Which biaxial strain in the (0001) plane gives Ti5CN4 (R-3m) the wanted volume per atom

The target was a volume per atom of 9.56 Å³ for Ti5CN4 (R-3m), within 0.02 Å³, reached by varying the biaxial strain in the (0001) plane. The calculations used GFN1-xTB in tblite. Runs were possible only at -2, -1, 0, +1 and +2 %.

A first calculation at -1 % returned 9.23 Å³. The last value came out too low. As stretching a crystal usually gives it more volume, the appropriate side was clear, and 0 % produced 9.34 Å³. The last two results, joined by a straight line, pointed to about +2.0 %. The nearest setting was +2 %, which gave 9.56 Å³. That met the target of 9.56 Å³ within the tolerance, which closed the search.